This study searches 9 crystals that contain lead for a minimum direct gap of 1.702 eV within 0.080 eV. Each candidate is evaluated in turn with HSE06@PBE as implemented in GPAW 26.7.0. Structural relaxation was carried out beforehand at the rev-vdW-DF2 level. For each candidate, the mean atomic mass is available in advance and is shown below.

```
candidate         mean atomic mass (u)
MgCdPb2O4 (P4mm)                 76.89
CdPbSe2 (R3m)                   119.39
PbO (P4/nmm)                    111.60
HgPbSe2 (R3m)                   141.43
ZnPbSe2 (R3m)                   107.63
PbF4 (I4/mmm)                    56.64
Pb8TeSe5S2 (Pm)                 140.26
PbSe (P6_3/mmc)                 143.09
PbO (wurtzite)                  111.60
```

In the case of crystals that contain lead, earlier work shows that a higher mean atomic mass is largely associated with a smaller minimum direct gap, and the search is steered accordingly.

1. PbO (P4/nmm) is calculated first and gives 3.234 eV.
2. Since the result lies above the target, the next candidate should have a higher mean atomic mass. The choice is PbSe (143.09 u), giving 1.633 eV.

This crystal therefore meets the criterion of 1.702 eV, and the search concludes after two runs.